### Finding the share of Ga replaced by Al that gives HfZn3Ga3 (R-3m) the longitudinal speed of sound we want

At which share of Ga replaced by Al does HfZn3Ga3 (R-3m) reach a longitudinal speed of sound of 5.05 km/s, within 0.05 km/s? I worked this out with HSE06 calculations in the unnamed code. Keep in mind that the calculations can only be done at 0, 33.3, 66.7 and 100 %.

Starting at 66.7 %, the calculation gave 4.90 km/s. Since the value was too low and a single run gives no direction, I tried 100 % next and got 5.14 km/s. Neither of the adjacent settings 66.7 % and 100 % gets within the tolerance, although 5.05 km/s lies between what they give. The best of them is 100 %, with 5.14 km/s. By linear interpolation the target would be reached at about 88 %, which is not one of the available settings.